Which of the crystals that contain aluminium has the required formation energy

Among 11 crystals that contain aluminium, we seek one whose formation energy is −0.2039 eV/atom, to within 0.0200 eV/atom. Each candidate is calculated in turn with MACE-MPA-0, using MACE 0.3.16.

Earlier work has established the volume per atom of all candidates. The values are as follows.

```
candidate    structure  volume per atom (Å³)
Al2Ga5InAs8         Cm                24.275
Al4As3P             Cm                22.661
Al4Cu2W3          C222                14.500
Nb3AlCN3          Pmm2                10.699
NbAlN             P31m                12.168
Al2Ga2Sb3As      P-4m2                28.280
Al2FeCoAs2        R-3m                15.059
Al2GaSb3            Cm                29.870
BaZrAl4Ge4        P2/m                21.995
AlGaCu2O4         C2/m                10.895
Al2SbAs          F-43m                26.373
```

Earlier results for crystals that contain aluminium show that those with a larger volume per atom mostly have a higher formation energy as well. This guides the choice of the next candidate.

1. We begin with Al2FeCoAs2, for which the calculation gives −0.2709 eV/atom.
2. The result falls short of the target. We therefore turn to BaZrAl4Ge4, whose volume per atom is larger at 21.995 Å³, and obtain −0.2453 eV/atom.
3. The value lies below the target, which points to a crystal with a larger volume per atom. For Al4As3P, with 22.661 Å³, the result is −0.5190 eV/atom.
4. For Al4As3P, the value moved away from the target rather than toward it. The volume per atom is therefore not the only factor, and the search goes on. Since the value is too low, the next candidate should have a larger volume per atom. We choose Al2SbAs (26.373 Å³), which gives −0.2925 eV/atom.
5. A straight line through the last two results puts the target at a volume per atom of about 27.825 Å³. Of the remaining candidates, Al2Ga2Sb3As comes nearest (28.280 Å³), and it gives −0.1980 eV/atom.

The value is within the tolerance of the target, and this crystal is the one sought.